Density among crystals of space group I4/mmm

Using PBEsol in VASP 6.6.1, we calculate the density of 9 crystals of space group I4/mmm one by one until we find a density of 7.0 g/cm³ within 0.2 g/cm³. For each candidate we already have the mean atomic mass, which is shown here.

| candidate | mean atomic mass (u) |
|---|---|
| Hf6Ta | 178.84 |
| Sc2AlGaN4 | 30.33 |
| CrCd2O4 | 48.69 |
| Ti3Cu4 | 56.83 |
| YPd2B2C | 55.90 |
| Al2CoCu | 44.11 |
| CaCu2P2 | 45.82 |
| Al2Ni5Pt | 67.81 |
| BaCaBi | 128.80 |

For crystals of space group I4/mmm, earlier results suggest a simple rule: a higher mean atomic mass usually means a higher density. We let this rule steer the search.

1. The first candidate is Al2Ni5Pt, and its density comes out as 9.7 g/cm³.
2. The value exceeds the target. Next is Al2CoCu, with a lower mean atomic mass, namely 44.11 u. The calculation gives 6.1 g/cm³.
3. Fitting a straight line to the last two results points to a mean atomic mass of about 50.04 u. The nearest candidate left is CrCd2O4 with 48.69 u, and we find 7.1 g/cm³.

We have found the crystal we were looking for, after three runs.